Determination of the biaxial strain in the (001) plane that gives BiSb6AsSe12 (Pm) a prescribed in-plane stress

The question considered here is at which biaxial strain in the (001) plane the in-plane stress of BiSb6AsSe12 (Pm) reaches 0.3 GPa, to within 0.1 GPa. It is answered by calculations with PET-OMAD-S+D3(BJ) in UPET. It should be understood that results can be obtained solely at -1, -0.5, +0.5 and +1 %.

At -1 %, the starting point, the result is -0.7 GPa.

The value obtained so far is too low. Since more stretching needs more tensile stress, the next run is made at -0.5 %, which gives -0.4 GPa.

On a linear estimate from the preceding two runs, the target should be met near +0.67 %. The next run is at +0.5 %, the nearest setting available, and gives 0.3 GPa.

This result agrees with the target of 0.3 GPa within the tolerance, and the search ends after three runs.